# How to set the strain along [001] under uniaxial stress so that HfTi3Si2Ge2 (Pm) reaches a chosen volume per atom

To find the strain along [001] under uniaxial stress that brings the volume per atom of HfTi3Si2Ge2 (Pm) to 15.96 Å³ (within 0.01 Å³), I ran a series of r2SCAN calculations with VASP. You can't pick an arbitrary value here. Runs are possible only at 0, +0.5, +1 and +1.5 %.

At 0 % the result is 15.93 Å³.

At this point the result is too low. The physics helps here: stretching a crystal usually gives it more volume. So +0.5 % is the sensible next step, and it returns 15.96 Å³.

The result is within the tolerance around the target, which ends the search after two runs.